## Selecting from crystals that contain nitrogen by band gap

We calculate the band gap of 9 crystals that contain nitrogen one after another, with HSE06@PBE in GPAW 26.7.0, until one lands within 0.200 eV of 3.344 eV. These calculations use structures relaxed earlier with LDA.

For every candidate, the mean atomic mass is known in advance:

| candidate | structure | mean atomic mass (u) |
|---|---|---|
| YAl4GaN6 | P3m1 | 29.2 |
| Si4GePbN8 | R3m | 36.0 |
| GaNO4 | P3_121 | 24.6 |
| InAlN2 | Pmc2_1 | 42.5 |
| Hf3GeSn4N8 | Pm | 74.7 |
| GeSnN2 | Ima2 | 54.8 |
| GaInN2 | Pmn2_1 | 53.1 |
| HfGeSn2N4 | Cm | 68.1 |
| NaNO3 | R-3c | 17.0 |

For crystals that contain nitrogen, earlier results link a higher mean atomic mass to a smaller band gap in most cases. The search uses this to pick candidates. The search begins with Si4GePbN8, whose band gap is 2.223 eV. The result stays under the target. The next candidate, NaNO3, has a lower mean atomic mass (17.0 u) and gives 5.355 eV. A straight line through the last two results puts the target at a mean atomic mass of about 29.2 u. Of the remaining candidates, YAl4GaN6 comes closest (29.2 u) and gives 3.726 eV. No candidate is left to try in the range that matters. The rule guiding the search, together with the results so far, puts the mean atomic mass of the wanted crystal between 29.2 u and 36.0 u. The closest value so far is 3.726 eV, for YAl4GaN6. The search ends here.